### The strain along [0001] under uniaxial stress at which TiCo6SiGe5 (P6mm) reaches the wanted transverse strain

The transverse strain of TiCo6SiGe5 (P6mm) should come to 0.212 %, within 0.040 %. I searched for the strain along [0001] under uniaxial stress that does this, using PBEsol in VASP. Keep in mind that the settings are limited to -1.5, -0.75, +0.75 and +1.5 %.

I started at +1.5 %. That gave -0.417 %. So far the value is too low. Since a crystal that is stretched in one direction usually shrinks across it, the next setting should be +0.75 %. It gives -0.216 %. Drawing a straight line through the last two points gives about -0.85 %. The closest I could run was -0.75 %, which gave 0.228 %. So -0.75 % does it, with 0.228 %. In total I needed three runs.

Below is each run I described, in the same order.

| strain (%) | transverse strain (%) |
|---|---|
| 1.5 | -0.417 |
| 0.75 | -0.216 |
| -0.75 | 0.228 |